This record follows a search for the share of Ti replaced by Nb that brings the volume per atom of ZrTi2 (P-6m2) to 19.435 Å³, within 0.040 Å³. All runs used r2SCAN in GPAW 26.7.0. Calculations are available only at the following settings: 0, 25, 50, 75 and 100 %.

Starting at 100 %, we obtain 19.603 Å³. The first run was made at an extreme setting, and the result was above the target. Only one side of the range is left to try. With 75 % the value is 19.407 Å³. This is within the tolerance, so the search stops here. Between the runs, the value should pass exactly 19.435 Å³ at about 78.6 %, judging by interpolation.